# Which strain along [001] under uniaxial stress gives MgF2 (rutile) the volume per atom we want

At what strain along [001] under uniaxial stress does MgF2 (rutile) reach a volume per atom of 11.05 Å³, to within 0.01 Å³? I run PBEsol calculations in GPAW to answer that. I can run the calculations at -2, -1, 0, +1 and +2 % and at no other settings.

I start at 0 % and get 11.00 Å³.

The value so far is too low. Since stretching a crystal usually gives it more volume, I move to +1 %, which gives 11.05 Å³.

This lies within the tolerance, so I stop the search.